**Finding the isotropic strain that gives WGe2 (Fm-3m) a chosen shortest interatomic distance**

Here we search for one setting. What isotropic strain brings the shortest interatomic distance of WGe2 (Fm-3m) to 2.596 Å? We accept any result within 0.005 Å. The runs use the unnamed code with r2SCAN. Runs are possible at -1.34, -0.88, 0 and +4.16 %, and at no other setting.

First try: 0 %. This gives 2.633 Å.

So far the value is too high. Since stretching the lattice lengthens the bonds, the search moves to -1.34 %. That run gives 2.598 Å. The result lies within the tolerance. The search is over after two runs.